Calculations with LDA (VWN) in FLEUR are run on 11 crystals with the wurtzite structure, one after the other, until one has a band gap of 0.84 eV within 0.06 eV. The geometries used here come from a prior PBE relaxation.

For each candidate, the mean atomic mass is known in advance. The values are:

```
candidate  mean atomic mass (u)
SiPb                        118
AlSb                         74
GaP                          50
AlAs                         51
InAs                         95
CdSe                         96
GaSb                         96
ZnTe                         96
BP                           21
ZnSe                         72
GaN                          42
```

Earlier results for crystals with the wurtzite structure show that those with a higher mean atomic mass mostly have a smaller band gap. This guides the choice.

The first candidate is SiPb. Its band gap comes out at 0.00 eV. This is too low. A crystal with a lower mean atomic mass is next: AlSb, with 74 u. It gives 0.84 eV. This crystal matches the target. No further candidates are needed.